Setting biaxial strain in the (10-10) plane to reach a chosen volume per atom in HfW2MoN4 (P-3m1)

This brief records a search for the biaxial strain in the (10-10) plane that brings the volume per atom of HfW2MoN4 (P-3m1) to 10.96 Å³, to within 0.03 Å³, using MACE-MPA-0 as implemented in MACE 0.3.16. Only the settings -1.5, 0, +1.5 and +3 % are accessible to the calculations.

The first run, at −1.5 %, gives 10.40 Å³.

At this stage the result is too low. It is known that stretching a crystal usually gives it more volume. The search therefore moves to +1.5 %, where the value is 10.74 Å³.

A linear estimate from the last two results places the target near +3.4 %. At +3 %, the closest setting available, the value is 10.94 Å³.

The value is sufficiently close to the target of 10.96 Å³, and the search is complete after three runs.